Goal: find the strain along [1-100] under uniaxial stress at which the maximum zone-centre phonon frequency without LO shift of BN (P-6m2) reaches 1492.28 cm⁻¹, within 6.00 cm⁻¹. Calculations with r2SCAN+rVV10 in VASP 6.6.1 are used to answer this. Available settings for the runs: -4.5, -3, -1.5 and 0 %, and no others.

Run 1, at 0 %, comes out at 1367.03 cm⁻¹. With the starting run at the edge of the range and its value too low, all remaining candidates lie on one side. Result for −1.5 %: 1410.50 cm⁻¹. From the last two runs, a linear estimate gives roughly −4.3 %. The closest setting that can be run is −4.5 %, and it yields 1491.30 cm⁻¹. This meets the tolerance. Search finished.